Here the goal is a mean nearest-neighbour distance of 2.580 Å for Ge2Sb2Te3Se2 (Cm), to within 0.010 Å, by adjusting the share of Te replaced by S. I did the calculations with SevenNet-0 in SevenNet. Keep in mind that I can only compute at 0, 33.3, 66.7 and 100 %.

At 100 % the first calculation gives 2.531 Å.

A run at one limit of the range gave a value that is too low. The search can only move inward from there. Next comes 66.7 %, with a result of 2.577 Å. That falls inside the tolerance, and the search took two runs in total.